**Finding the pressure that gives Al2NCl (P3m1) a wanted mean nearest-neighbour distance**

Using rVV10 in the unnamed code, the mean nearest-neighbour distance of Al2NCl (P3m1) is calculated at several values of the pressure until it comes to 2.171 Å, within 0.001 Å. Only the following settings can be run: 0, 2, 4 and 8 GPa.

A first calculation at 4 GPa gives 2.164 Å.

So far the result is too low. From physics we know that pressure usually brings the atoms closer together. Following that, the next run is at 0 GPa, which gives 2.178 Å.

A straight line through the last two runs reaches the target at about 2.0 GPa. The nearest available setting is 2 GPa, which gives 2.172 Å.

That is close enough to the target 2.171 Å, and the search ends after three runs.